Reaching a target volume per atom in BaO (rock salt) by varying the pressure

Goal: a volume per atom of 20.156 Å³ for BaO (rock salt), within 0.070 Å³, by choosing the pressure. Method: PET-OMAD-S, run in UPET 0.3.1. Runs are available only at 0, 1.5, 3 and 6 GPa.

The first run, at 0 GPa, gives 20.913 Å³. So far the value is too high. We know that pressure lowers the volume per atom. The search therefore moves to 1.5 GPa. The result is 20.503 Å³.

The last two runs define a straight line. That line hits the target at roughly 2.8 GPa. The run at 3 GPa, the nearest setting, gives 20.124 Å³. The target was 20.156 Å³. This result lies within the tolerance, so we stop after three runs.